## Search over strain along [001] under uniaxial stress for a target uniaxial stress in PdPtSiGe (Pm)

The task is to find the strain along [001] under uniaxial stress at which the uniaxial stress of PdPtSiGe (Pm) reaches -1.46 GPa, within 0.30 GPa, using r2SCAN calculations in VASP 6.6.1. Only the settings -2, -1, +1 and +2 % were available for the runs.

At +1 %, the first run yields 1.42 GPa. It is known that more stretching needs more tensile stress. With the current value too high, this points to -2 %, and the result there is -3.14 GPa. Drawing a straight line through the last two results puts the target at about -0.9 %. Of the available settings, -1 % is nearest, and it gives -1.53 GPa. This meets the target of -1.46 GPa: at -1 %, the value is -1.53 GPa, after three runs.